The aim is the biaxial strain in the (001) plane that brings the Fermi velocity of FeNiRu2 (C2/m) to 3.487 ×10⁵ m/s, within 0.008 ×10⁵ m/s. Calculations with PBE in FLEUR answer this. Prior to these calculations, the structures were relaxed with PBEsol. The accessible settings are limited to -2.4, -1.2, 0, +1.2 and +2.4 %.

The calculation at 0 % comes first and gives 3.518 ×10⁵ m/s. The result is above the target. To find the direction, a second run is made at -2.4 %, which gives 3.602 ×10⁵ m/s. A linear estimate from the last two runs puts the target at about +0.9 %. The nearest setting available is +1.2 %, which gives 3.489 ×10⁵ m/s. This lies within tolerance, so the search stops after three runs.

The runs described above are summarized in the following table, in order of execution.

\begin{tabular}{lr}
\hline
strain (\%) & mean Fermi velocity (×10⁵ m/s) \\
\hline
0 & 3.518 \\
-2.4 & 3.602 \\
1.2 & 3.489 \\
\hline
\end{tabular}